The search varies the biaxial strain in the (010) plane until the volume per atom of PdSn (Pnma) matches 18.933 Å³ within 0.010 Å³, using PBEsol in VASP. Runs are possible at -0.5, 0, +0.5 and +1 % only.

At -0.5 %, the first calculation gives 18.909 Å³. The current value is too low. It is known that stretching a crystal usually gives it more volume. This points the search to 0 %, and the run there gives 18.965 Å³. No available setting meets the target of 18.933 Å³. It lies between the results for the neighbouring settings -0.5 % and 0 %, neither of which comes close enough. The nearer one, -0.5 %, gives 18.909 Å³, and linear interpolation places the target near -0.29 %.